## Adjustment of the volume per atom of Pt2SiGe (Pmc2_1) by variation of the share of Pt replaced by Pd

It is to be determined at which share of Pt replaced by Pd a volume per atom of 15.48 Å³ ± 0.02 Å³ is obtained for Pt2SiGe (Pmc2_1). PET-MAD-S 1.6 calculations are run in UPET for this. The runs are restricted to 0, 25, 50, 75 and 100 %.

A first run at 75 % gives 15.57 Å³. The value is too high. Since the direction is not yet known, 50 % is tried next, and 15.62 Å³ is obtained. The search is turned around to 100 %, on the other side. This gives 15.49 Å³. Since the tolerance is satisfied, the search stops at this point, after three runs.